This exercise looks for a band gap of 1.395 eV, within 0.100 eV, among 14 crystals that contain cadmium. Candidates are run one after the other with r2SCAN in VASP 6.6.1. The geometries used here come from earlier relaxations with PBEsol.

The following table gives the known mean atomic mass for each candidate.

| candidate | mean atomic mass (u) |
|---|---|
| CdCO3 (R-3c) | 34.48 |
| Cd4Se3S (Cm) | 89.83 |
| MgCd3S4 (Cmmm) | 61.22 |
| Mg2ZnCdS4 (P4mm) | 44.33 |
| MgZn4CdO6 (R3) | 41.19 |
| Cd4TeS3 (P-43m) | 84.18 |
| Cd3TeO6 (P2_1/c) | 56.08 |
| Cd6TeSe4S (P3m1) | 95.83 |
| Cd3TeSe2 (Cmc2_1) | 103.80 |
| Rb2CdSe2O6 (R-3m) | 48.84 |
| Zn4CdTe5 (R3m) | 101.19 |
| ZnCdSeS (Pmc2_1) | 72.21 |
| Cd3Hg2Se3S2 (R3m) | 103.94 |
| MgCdHg2Te4 (Pc) | 131.04 |

The search is guided by earlier results for crystals that contain cadmium: where the mean atomic mass is higher, the band gap is mostly smaller.

The search begins with MgCd3S4, which gives 0.724 eV. We need a higher value and therefore a lower mean atomic mass. The next candidate, Mg2ZnCdS4 (44.33 u), yields 1.150 eV. Drawing a straight line through the last two results gives a mean atomic mass of about 34.62 u for the target. Next, then, is CdCO3 (34.48 u), with 3.469 eV. The last two results, joined by a straight line, point to a mean atomic mass near 43.29 u. Running MgZn4CdO6, whose mean atomic mass of 41.19 u is the nearest among those left, gives 1.362 eV. This crystal meets the target of 1.395 eV, and the search stops here.